## Finding the share of P replaced by As that gives Au2P3 (C2/m) a chosen Young's modulus

The question here is at which share of P replaced by As the Young's modulus of Au2P3 (C2/m) reaches 65 GPa, within 4 GPa. We answer it with PET-OMat-S calculations in UPET 0.3.1. Keep in mind that runs are possible only at 16.7, 66.7, 83.3 and 100 %, and at no other setting.

The first run is at 83.3 %, and it gives 55 GPa. Too low so far, and one run doesn't tell us the direction. We try 16.7 % next and get 77 GPa. Putting a straight line through the last two results puts the target at roughly 53 %. The closest setting is 66.7 %, and there we get 58 GPa. The target lies between the results for 16.7 % and 66.7 %, which are neighbouring settings, but neither result is within the tolerance. The closest is 66.7 %, with 58 GPa. A straight line between the two results reaches 65 GPa at about 48 %.